The share of O replaced by F required for a chosen lattice parameter c in ReMoO6 (P4mm)

Our task is to locate the share of O replaced by F that brings the lattice parameter c of ReMoO6 (P4mm) to 3.799 Å, within 0.004 Å, by means of PBEsol calculations in VASP. Runs may be carried out at 0, 4.17, 8.33 and 16.67 %, and at no other settings.

The first run, at 4.17 %, gives 3.824 Å. This is too high. With a single run the direction is not yet known, so a second run is made at 16.67 %. It gives 3.877 Å. The last step went in the wrong direction, so the next run is made on the other side, at 0 %. It gives 3.797 Å. This value is close enough to 3.799 Å, and the search is complete after three runs. For reference, interpolation between the runs gives about 0.31 % as the setting for exactly 3.799 Å.